# Searching crystals that contain silicon for a wanted mean nearest-neighbour distance

Calculations with PBE in VASP, one candidate at a time, should find which of 9 crystals that contain silicon has a mean nearest-neighbour distance of 2.658 Å within 0.040 Å.

The following table shows the mean atomic mass, known in advance for every candidate.

| candidate | structure | mean atomic mass (u) |
|---|---|---|
| W3Si4Ge2 | Cm | 89.9 |
| Mn6SiGeC2 | P4/mmm | 45.4 |
| Zr2HfTiSi4 | Pmm2 | 65.1 |
| Si3SnPbC3 | Pm | 55.8 |
| SiGeO4 | Fmmm | 27.5 |
| Si7GeC8 | P3m1 | 22.8 |
| Mg8Si2GeSn | I4/mmm | 36.8 |
| Cs2BaSi4 | Ima2 | 73.6 |
| NbWSiC | R3m | 79.2 |

Earlier results for crystals that contain silicon show that those with a higher mean atomic mass mostly have a larger mean nearest-neighbour distance, and this guides the choice of the next candidate.

The first candidate, Si3SnPbC3, gives 2.022 Å. The result lies below the target. We therefore turn to W3Si4Ge2, whose mean atomic mass of 89.9 u is higher, and obtain 2.627 Å. The crystal thus fulfils the condition, and the search ends after two runs.